Which of 9 crystals that contain cadmium has a formation energy of -0.3654 eV/atom, to within 0.0700 eV/atom? Candidates are calculated one after another with PBE in CP2K. The following table lists the volume per atom of the candidates, taken from previous calculations.

```
candidate            volume per atom (Å³)
ZnCd3PbTe4Se (C222)                  36.1
MgCdO2 (P4/mmm)                      12.2
Ga2CdSe4 (I-4)                       27.2
MnCdO2 (P4/mmm)                      12.6
GaCd3 (R-3m)                         22.3
Zn3CdTe2S2 (P4/mmm)                  22.2
BaCdF4 (P4/mmm)                      17.2
Cd2Hg2TeSeS2 (Pm)                    30.1
Cs2Cd3SeN2 (P6/mmm)                  37.7
```

The search is guided by earlier results for crystals that contain cadmium: in these, a larger volume per atom is mostly accompanied by a higher formation energy.

For the first candidate, BaCdF4, the calculation yields -2.9596 eV/atom. Too low. The search turns to Cs2Cd3SeN2, whose volume per atom of 37.7 Å³ is larger, and finds 0.1501 eV/atom. Linear estimation from the two latest results points to a volume per atom near 34.3 Å³. The remaining candidate closest to this is ZnCd3PbTe4Se (36.1 Å³), for which the result is -0.4090 eV/atom. This crystal therefore meets the target of -0.3654 eV/atom within the tolerance and is the one sought.